## Locating a specified minimum direct gap among crystals of space group R3m

Target: a minimum direct gap of 1.599 eV, within 0.200 eV, among 13 crystals of space group R3m. Each candidate is calculated with PBE0 in VASP, one after the other. A prior relaxation with PBE provided the crystal structures for these calculations.

Each candidate's mean atomic mass is available in advance and appears in the table below.

```json
[
  {"candidate": "Mg2ZnHgTe4", "mean atomic mass (u)": 103.1},
  {"candidate": "Mg2ZnPbTe4", "mean atomic mass (u)": 103.9},
  {"candidate": "BiSb", "mean atomic mass (u)": 165.4},
  {"candidate": "BaTiO3", "mean atomic mass (u)": 46.6},
  {"candidate": "Al2SbAs", "mean atomic mass (u)": 62.7},
  {"candidate": "Ge2SiN4", "mean atomic mass (u)": 32.8},
  {"candidate": "MgHgTeSe", "mean atomic mass (u)": 107.9},
  {"candidate": "Al5BiSb4", "mean atomic mass (u)": 83.1},
  {"candidate": "ScAgS2", "mean atomic mass (u)": 54.2},
  {"candidate": "ZrTiPb2O6", "mean atomic mass (u)": 64.9},
  {"candidate": "CdHgTeSe", "mean atomic mass (u)": 129.9},
  {"candidate": "LiCuIBr", "mean atomic mass (u)": 69.3},
  {"candidate": "Al2AsP", "mean atomic mass (u)": 40.0}
]
```

In crystals of space group R3m, the minimum direct gap is mostly smaller when the mean atomic mass is higher, as earlier results show. The search uses this trend to pick candidates.

Calculation of ZrTiPb2O6 comes first and gives 5.090 eV. Since the value is above the target, a crystal with a higher mean atomic mass is chosen next. This is BiSb, at 165.4 u, and it gives 1.058 eV. The result lies below the target. Next is CdHgTeSe, whose mean atomic mass of 129.9 u is lower, and the calculation gives 0.889 eV. Contrary to the rule of thumb, CdHgTeSe lies further from the target, which shows that mean atomic mass alone does not decide. The search goes on. To raise the result, the search moves to a lower mean atomic mass, choosing MgHgTeSe (107.9 u). Its result is 1.532 eV. This crystal is the one that was looked for, and the search ends after four runs.